The aim is to locate the biaxial strain in the (0001) plane for which GaAs (wurtzite) has a density of 5.349 g/cm³, accurate to 0.010 g/cm³, and GPAW 26.7.0 calculations at the PBEsol level serve this purpose. Because runs can be performed only at -1.5, -0.75, 0, +0.75 and +1.5 %, the discussion that follows is confined to these settings.

The opening run is made at +1.5 % and returns 5.096 g/cm³.

The result so far was too low, and since stretching a crystal usually lowers its density, the next run used +0.75 %, which gave 5.157 g/cm³.

A straight line through the last two runs reaches the target at about -1.61 %, and the nearest available setting, -1.5 %, gives 5.344 g/cm³.

The result is therefore close enough to the target, and the search concluded after three runs.